The pressure needed for a chosen lattice parameter c in Co2PF (R-3m)

Target: a lattice parameter c of 19.42 Å for Co2PF (R-3m), with a tolerance of 0.01 Å. We vary the pressure and calculate each case with PET-OMAD-S in UPET. The settings we can actually compute are 0, 2, 4 and 6 GPa, and no others.

We start at 0 GPa and get 19.46 Å. So far the result is too high. The physics helps here: pressure usually shortens the lattice parameters. Following that, we run 2 GPa and obtain 19.42 Å. That is inside the tolerance. No further runs are needed.